Biaxial strain in the (001) plane required for a given volume per atom in LaTi2AgO6 (P4/mmm)

At which biaxial strain in the (001) plane does the volume per atom of LaTi2AgO6 (P4/mmm) reach 12.32 Å³, within 0.03 Å³? This is determined by calculations with PBE in the unnamed plane-wave code. Calculations can be carried out at 0, +1.2, +2.4 and +3.6 % and at no other settings.

Run 1, at +3.6 %: 12.51 Å³.
Result so far: too high. It is known that stretching a crystal usually gives it more volume. Accordingly, +2.4 % was run next and gave 12.32 Å³.
This falls within the tolerance, so no further settings were tried.